I want to find which of 10 crystals of space group P4_2/mmc has a Debye temperature of 305 K, within 7 K. I calculate the Debye temperature one candidate at a time with PBEsol in VASP 6.6.1. For reference, here is the volume per atom of every candidate from earlier calculations.

```
candidate,volume per atom (Å³)
AgO,14.26
PtS,18.31
PdS,18.38
PdO,12.29
PtTe,26.12
NiS,15.28
ReW3,15.65
NiO,9.60
CuO,10.71
TaW3,16.39
```

In earlier results for crystals of space group P4_2/mmc, the volume per atom and the Debye temperature mostly move in opposite directions, with a larger volume per atom usually meaning a lower Debye temperature. This guides my choice.

Starting with NiS, I obtain a Debye temperature of 287 K.

To bring the value up I go to a smaller volume per atom: AgO at 14.26 Å³ gives 169 K.

AgO did not behave as the rule of thumb predicts and moved the value away from the target. I conclude that the volume per atom is not everything and continue. To bring the value up I go to a smaller volume per atom: NiO at 9.60 Å³ gives 468 K.

Drawing a straight line through the two most recent results, the target corresponds to a volume per atom of roughly 12.14 Å³. Of the candidates left, PdO (12.29 Å³) is nearest, and its result is 305 K.

So this is the one, found after four runs.